Selecting from crystals of two elements by density

This search covers 10 crystals of two elements and targets a density of 3.8 g/cm³ within 0.3 g/cm³. The density is calculated for each candidate in turn, with vdW-DF-C09 in SIESTA.

The mean atomic mass is already known for each candidate and is listed below.

| candidate | mean atomic mass (u) |
|---|---|
| WO2 (P2_1/c) | 72 |
| SiGe (zinc blende) | 50 |
| GaS (P6_3/mmc) | 51 |
| NbAs2 (I4/mmm) | 81 |
| PbO (P4/nmm) | 112 |
| Lu2O3 (P-3m1) | 80 |
| PdP2 (I4/mmm) | 56 |
| WP (WC type) | 107 |
| CoSe (NiAs type) | 69 |
| La4Bi3 (I-43d) | 169 |

Earlier results for crystals of two elements show that those with a higher mean atomic mass mostly have a higher density, which guides our choice among them. Our first calculation, for WO2, yields 12.0 g/cm³. The result is above the target. Next is SiGe, with a lower mean atomic mass of 50 u, giving 3.8 g/cm³. This is the crystal we were after, which completes the search.